Picking a crystal by elastic constant C11 from among crystals of space group P4/mmm that contain nitrogen

Among 11 crystals of space group P4/mmm that contain nitrogen, we are looking for one with an elastic constant C11 of 473.6 GPa, within 20.0 GPa. We compute the elastic constant C11 for one crystal after another, using PBEsol in VASP 6.6.1. From earlier calculations, we already know the formation energy of each candidate:

```
candidate  formation energy (eV/atom)
Mn2GaNiN                       −0.375
Sc2AlGaN4                      −1.305
HfTaCN                         −1.277
Ti2SnBrN3                      −0.768
Ga3InN4                        −0.041
RbN3                           −0.231
BaNa2IN                        −0.619
SrCa2SbN                       −1.100
YAlN2                          −1.181
HfNbN2                         −1.598
ZrHf3N4                        −1.975
```

Among crystals of space group P4/mmm that contain nitrogen, earlier results show that a higher formation energy mostly comes with a lower elastic constant C11. This guides which candidate we try next. Starting with Mn2GaNiN, the elastic constant C11 is 412.1 GPa. As the result falls short of the target, BaNa2IN, with a lower formation energy of −0.619 eV/atom, is calculated next and gives 53.8 GPa. With BaNa2IN we actually got further from the target, which the rule of thumb didn't predict. Clearly the formation energy doesn't decide everything. With the value below the target, ZrHf3N4 is tried next for its lower formation energy of −1.975 eV/atom. The result is 499.0 GPa. The result exceeds the target, so a higher formation energy is needed. HfNbN2 has −1.598 eV/atom and gives 520.6 GPa. HfNbN2 doesn't follow the rule of thumb, since its result lies further from the target. So there is more to it than the formation energy. Since the value lies above the target, Sc2AlGaN4 is chosen next for its higher formation energy of −1.305 eV/atom. It yields 461.3 GPa. This is the crystal we were looking for, so the search ends here.